Search among crystals that contain caesium for a target formation energy

Task: find which of 10 crystals that contain caesium has a formation energy of -2.72 eV/atom, within 0.05 eV/atom. The formation energy is calculated for one candidate at a time with PET-MAD-S 1.6+D3(BJ) in UPET.

Starting point: mean nearest-neighbour distance per candidate, from earlier calculations.

| candidate | structure | mean nearest-neighbour distance (Å) |
|---|---|---|
| CsCdBr3 | P6_3/mmc | 2.99 |
| CsPbF3 | cubic perovskite | 2.61 |
| Cs3CdPb2F9 | P-3m1 | 2.49 |
| Cs2SnCl6 | Fm-3m | 2.72 |
| Cs3Rb2Ca2As3 | Imm2 | 3.41 |
| Cs2MgCdBr6 | P-3m1 | 2.91 |
| CsLaNF | R3m | 2.64 |
| CsPbCl3 | cubic perovskite | 3.06 |
| CsPbBr3 | cubic perovskite | 3.19 |
| CsPbI3 | cubic perovskite | 3.41 |

The choice of candidates follows a trend seen earlier for crystals that contain caesium. Where the mean nearest-neighbour distance is larger, the formation energy is mostly higher as well. CsPbBr3 is calculated first and gives -1.65 eV/atom. Above target. The next candidate, CsPbF3, has a smaller mean nearest-neighbour distance of 2.61 Å and returns -2.74 eV/atom. The value agrees with -2.72 eV/atom within tolerance, which identifies this crystal as the one being searched for.